**Finding the pressure at which TiAlBi2O6 (Fm-3m) reaches the wanted density**

The task is to find the pressure giving TiAlBi2O6 (Fm-3m) a density of 8.48 g/cm³, to within 0.02 g/cm³. Runs are done with PET-OMat-S in UPET. At present, runs can be done only at 0, 3, 6 and 9 GPa.

At 0 GPa, the first run gives 8.35 g/cm³. The value so far is too low. Since pressure raises the density, the next run used 3 GPa, which gave 8.48 g/cm³. This is within tolerance of the target, so the search ends.